# Finding the biaxial strain in the (0001) plane that sets the volume per atom of YCo3B2 (P6/mmm)

Worked exercise: using PBE in VASP, determine the biaxial strain in the (0001) plane for which the volume per atom of YCo3B2 (P6/mmm) equals 10.865 Å³ to within 0.020 Å³. The calculations can be carried out only at the following settings: 0, +1, +2 and +3 %.

The opening run is made at +1 %, and it returns 10.985 Å³.

Our value is too high at this stage. Since stretching a crystal usually gives it more volume, the next setting to try is 0 %, and it gives 10.874 Å³.

We are within the tolerance, so the search is complete.